### Pressure needed for the target effective hole mass of NaBr (rock salt)

Using PBEsol in Quantum ESPRESSO, we search for the pressure at which the effective hole mass of NaBr (rock salt) equals 0.825 mₑ within 0.007 mₑ. At present, runs can be done only at 0, 1.5, 3 and 4.5 GPa.

Starting at 0 GPa gives 0.955 mₑ. Result of the first run: too high, at the end of the range of settings. The search therefore continues on the one remaining side, with 3 GPa, which gives 0.854 mₑ. By a straight line through the last two points, the target lies near 3.9 GPa. At 4.5 GPa, the closest available, the result is 0.821 mₑ. That lies within tolerance of the target of 0.825 mₑ. The search ends after three runs.